Calculations with PET-OMat-S in UPET 0.3.1 are used to find the biaxial strain in the (100) plane that brings the mean nearest-neighbour distance of Ba3ZrTi2O9 (Cmm2) to 2.1354 Å within 0.0004 Å. Calculations are available only at the following settings: -0.8, 0, +0.8 and +1.6 %.

A first calculation at -0.8 % yields 2.1244 Å. At this stage the result is too low. It is known that stretching a crystal usually moves its atoms apart. The search therefore moves to 0 %, where the value is 2.1300 Å. From a straight line through the previous two points, the target should be reached at roughly +0.77 %. The next run, at +0.8 %, gives 2.1342 Å. As the last step was in the right direction but too small, the setting is advanced to +1.6 %. The result is 2.1352 Å. This is within the tolerance of the target, and the search ends.